The question is which of 12 crystals of three elements reaches a density of 3.5 g/cm³, within 0.2 g/cm³. Each candidate is calculated in turn, with rev-vdW-DF2 in CP2K. The mean atomic mass is already known for each candidate:

| candidate | structure | mean atomic mass (u) |
|---|---|---|
| Sc2ZnPd | Heusler | 65 |
| GeBi4Te7 | P-3m1 | 150 |
| Re4Se5S3 | P3m1 | 103 |
| Hf3WSe8 | Pmm2 | 113 |
| SiPbP2 | R3m | 74 |
| Si2SnO6 | C2 | 30 |
| ZrHf3S8 | P2/m | 74 |
| NbSiC2 | R3m | 36 |
| Si4Sb3Br3 | P2_1/m | 72 |
| RbLiSe | P4/nmm | 57 |
| Al2Ge2Se5 | P-3m1 | 66 |
| LiCdAs | half-Heusler | 65 |

The choice uses a trend seen before in crystals of three elements. Crystals of this kind with a higher mean atomic mass mostly have a higher density.

Run 1 is for Re4Se5S3. It gives 9.0 g/cm³.

This is too high. The next choice is Si2SnO6, whose mean atomic mass is lower, at 30 u. It gives 3.6 g/cm³.

This is the crystal we were looking for. No further candidate is needed.